# Searching crystals of four elements for a given transverse speed of sound

This page records a search among 12 crystals of four elements for a transverse speed of sound of 0.53 km/s (tolerance 0.10 km/s). Each candidate was calculated individually with PET-MAD-S 1.6 as implemented in UPET 0.3.1.

The known mean atomic masses of the candidates are as follows.

| candidate | structure | mean atomic mass (u) |
|---|---|---|
| LuAuPF | R3m | 105.5 |
| In3Au7Sn2Bi3 | P3m1 | 172.5 |
| CaMgHN | I-4m2 | 19.8 |
| TaV2Si3C6 | P3m1 | 36.6 |
| Mg6Al3BS12 | Pm | 28.3 |
| AlCuAgIr | P3m1 | 97.7 |
| LuMgCuAs2 | P3m1 | 82.5 |
| Y2Sc5InN8 | P4/mmm | 39.3 |
| Li5GaTeN2 | P4/mmm | 28.9 |
| In5SbAsP3 | R3m | 86.4 |
| Cs2ScAgCl6 | P4/mmm | 63.1 |
| GaIn3Cd2S8 | C2 | 64.0 |

The selection is guided by earlier results for crystals of four elements: in these, a higher mean atomic mass mostly goes with a lower transverse speed of sound.

The first candidate is Li5GaTeN2, whose transverse speed of sound comes out as 2.85 km/s. As the result exceeds the target, the search moves to a higher mean atomic mass. The next candidate, AlCuAgIr (97.7 u), yields 2.46 km/s. The value lies above the target. In3Au7Sn2Bi3, whose mean atomic mass is higher at 172.5 u, is therefore calculated next and gives 0.54 km/s. The result falls within the tolerance, so this crystal is the one that was looked for, and the search ends after three runs.